Selecting from crystals that contain copper by minimum direct gap

The task: find, among 9 crystals that contain copper, a crystal whose minimum direct gap equals 1.875 eV to within 0.090 eV. HSEsol calculations in VASP 6.6.1 handle one candidate at a time. A relaxation with r2SCAN provides the crystal structures used here.

We start from the known mean atomic mass of all candidates:

| candidate | mean atomic mass (u) |
|---|---|
| CdCu2SnO4 (C2/m) | 52.8 |
| LuCuHgAs2 (P3m1) | 117.8 |
| LuMgCuAs2 (P3m1) | 82.5 |
| Cu2O (Pn-3m) | 47.7 |
| InCuSe2 (I-42d) | 84.1 |
| K2CuSbCl6 (Fm-3m) | 47.6 |
| ScCu3Se3 (R-3) | 67.5 |
| CuBiSe2 (R-3m) | 107.6 |
| GaCuO2 (R-3m) | 41.3 |

Earlier results on crystals that contain copper guide the search. In that group, crystals whose mean atomic mass is higher mostly have a smaller minimum direct gap.

A first calculation for K2CuSbCl6 yields 2.904 eV. Too high, so we turn to a higher mean atomic mass and pick ScCu3Se3 (67.5 u). The result is 1.792 eV. That matches the target 1.875 eV within the tolerance, and the search stops at this crystal after two runs.